Searching crystals that contain phosphorus for a given minimum direct gap

Which of these 14 crystals that contain phosphorus has a minimum direct gap of 1.00 eV, within 0.10 eV? We'll check them one by one, using MS2 in GPAW. The table below shows the mean nearest-neighbour distance for each candidate. We have these from earlier calculations.

| candidate | structure | mean nearest-neighbour distance (Å) |
|---|---|---|
| Al2AsP | R3m | 2.39 |
| AlP | zinc blende | 2.37 |
| In3AsP2 | P3m1 | 2.57 |
| Ba2TlPCl2 | P-6m2 | 3.21 |
| InP | zinc blende | 2.55 |
| B2PN | R3m | 1.69 |
| Ga3AsP2 | P3m1 | 2.39 |
| Al2GaAs2P | Imm2 | 2.42 |
| GaIn2As2P | Imm2 | 2.52 |
| BP | wurtzite | 1.95 |
| KSnP | P6_3mc | 2.82 |
| Na2LiInP2 | P-4m2 | 2.71 |
| AlInP2 | P-4m2 | 2.42 |
| GaAlP2 | R3m | 2.37 |

We look at earlier results for crystals that contain phosphorus. Those with a larger mean nearest-neighbour distance mostly show a smaller minimum direct gap. So we choose with that in mind.

1. We start with AlInP2. Its minimum direct gap comes out at 2.18 eV.
2. Above target. Next is Na2LiInP2, whose mean nearest-neighbour distance is larger, at 2.71 Å. We get 0.96 eV.

This crystal fits. The search ends here.